Our aim is to tune the share of B replaced by Al until the electron affinity of BN (single layer) equals 1.789 eV within 0.090 eV, with every step computed using r2SCAN in VASP. Runs can be made at 0, 25, 50, 75 and 100 %, but not at values in between or beyond these.

The search opens with a run at 50 %, and the result is 1.631 eV. The result is too low, but a single run leaves the direction open. A second calculation at 100 % gives 2.087 eV.

If the last two results are joined by a straight line, the target falls at about 67 %. The closest setting on offer is 75 %, which gives 2.057 eV. No available setting reaches the target. The two neighbouring settings 50 % and 75 % bracket 1.789 eV, yet both results miss it by more than the tolerance. Of these, 50 % comes closest with 1.631 eV, and a linear interpolation places the target at about 59 %.